To find the pressure at which LiZnP (half-Heusler) attains a volume per atom of 13.36 Å³, within 0.09 Å³, we performed a series of PBEsol calculations with VASP 6.6.1. Since runs are possible only at 0, 3, 6, 9 and 12 GPa, the answer is restricted to these values.

The search started from 0 GPa, which gives a value of 15.22 Å³. It is known that pressure lowers the volume per atom. As the current result was too high, this pointed to 6 GPa as the next setting, and the run there gave 14.15 Å³. The last step moved the value in the right direction but not far enough, so we continued to 9 GPa, which gives 13.74 Å³. From a linear estimate through the previous two runs, the target should lie at about 11.8 GPa. The closest setting that can be used is 12 GPa, and it gives 13.38 Å³. This is close enough to the target of 13.36 Å³ to fall within the tolerance, which ended the search.